We want the biaxial strain in the (10-10) plane at which ZnS (P6_3mc) has a mean nearest-neighbour distance of 2.3347 Å, to within 0.0020 Å. The runs below use HSE06 in the unnamed code. Only the settings -3.6, -2.4, -1.2 and 0 % can be used here, so any value in between has to be judged from these runs.

At 0 %, the result is 2.3489 Å.

At this point the result is too high. It is known that stretching a crystal usually moves its atoms apart. Following that, the next run uses -1.2 %, and the value there is 2.3347 Å.

This falls inside the tolerance, so no further runs are needed. In total the search took two runs.